The task is to find the biaxial strain in the (110) plane at which PbTiO3 (P4mm) has a band gap of 2.019 eV, to within 0.004 eV. The calculations use PBE in Quantum ESPRESSO. The data set covers the settings -2, -1, 0, +1 and +2 % and no others.

We begin at 0 %, where the calculation gives 1.990 eV. This is too low, and with only one run it is not yet clear which way to go. A second run is therefore made at +1 %, giving 2.010 eV.

Since the last step helped but fell short, we move further, to +2 %, where the value is 2.020 eV. Since this lies within the tolerance, the search is finished.